This search aimed to find the biaxial strain in the (11-20) plane that brings the band gap of AlGaInP3 (P3m1) to 1.014 eV, within 0.010 eV. All runs used PBEsol in VASP. Runs were only possible at 0, +0.75, +1.5 and +2.25 %.

We started at 0 %, which gave 1.131 eV.
After the first run at the end of the range gave too high a value, the only settings left were on one side of it. We ran +1.5 % next. The result was 1.007 eV.
That result met the target of 1.014 eV, and no further runs were made.